**Finding the biaxial strain in the (10-10) plane that gives AlB2 (P6/mmm) a chosen volume per atom**

At what biaxial strain in the (10-10) plane does the volume per atom of AlB2 (P6/mmm) come to 8.69 Å³, within 0.02 Å³? Calculations with PBEsol in VASP answer this. The available settings are limited to 0, +0.75, +1.5 and +2.25 %.

The first run, at 0 %, gives 8.47 Å³.

Our current value is too low, and stretching a crystal usually gives it more volume. The search therefore moves to +1.5 %, which gives 8.69 Å³.

That is within the tolerance, so the search ends here.